Tuning the ionisation energy of Ga3InSb4 (R3m) by thickness of a film with (11-20) faces

The search concerns Ga3InSb4 (R3m) and asks which thickness of a film with (11-20) faces brings its ionisation energy to 4.67 eV, within 0.02 eV. The answer is obtained from LDA calculations in SIESTA 5.4.2. All calculations used structures that had previously been relaxed with PBE. Calculations are available only at 4.5, 6.7, 8.9 and 11.2 Å.

Initially, a run is made at 11.2 Å. It returns 4.63 eV.

A value that is too low at the very edge of the range leaves only one direction open. Accordingly, 6.7 Å is tried next, with a result of 4.73 eV.

The target is now bracketed by the runs at 6.7 Å and 11.2 Å. A run at 8.9 Å, between these two settings, gives 4.67 eV.

With this result inside the tolerance, the search is complete after three runs.